## Among crystals of space group P3m1, one with the right minimum direct gap

To find which of 15 crystals of space group P3m1 reaches a minimum direct gap of 0.93 eV, to within 0.10 eV, the candidates go through r2SCAN calculations in VASP 6.6.1 one at a time. All geometries had first been relaxed with PBEsol, a different method from the one used here. The mean atomic mass of every candidate is already known and listed below.

\begin{tabular}{lr}
\hline
candidate & mean atomic mass (u) \\
\hline
HfSiGe2O8 & 40.0 \\
Ga2InN3 & 49.4 \\
In3BN4 & 51.4 \\
LaYO3 & 55.2 \\
ScAl3Ga2N6 & 29.1 \\
AlGa2BN4 & 29.2 \\
GaInSbAs & 95.3 \\
Al3Sb2P & 59.2 \\
Zn4TeSe3 & 78.3 \\
YAlInN3 & 45.5 \\
ZrSi5Ge6 & 55.6 \\
SiGe2SnO8 & 35.0 \\
YAl3Ga2N6 & 32.8 \\
AlGaInAs3 & 72.7 \\
GaIn2P3 & 65.4 \\
\hline
\end{tabular}

Within crystals of space group P3m1, earlier results link a higher mean atomic mass to a smaller minimum direct gap in most cases. That link steers the choice.

First up is AlGaInAs3, which gives 0.63 eV.

The value falls short, which calls for a lower mean atomic mass. Next comes GaIn2P3, with 65.4 u, and it yields 0.99 eV.

That is close enough to the target to end the search, after two runs, with this crystal.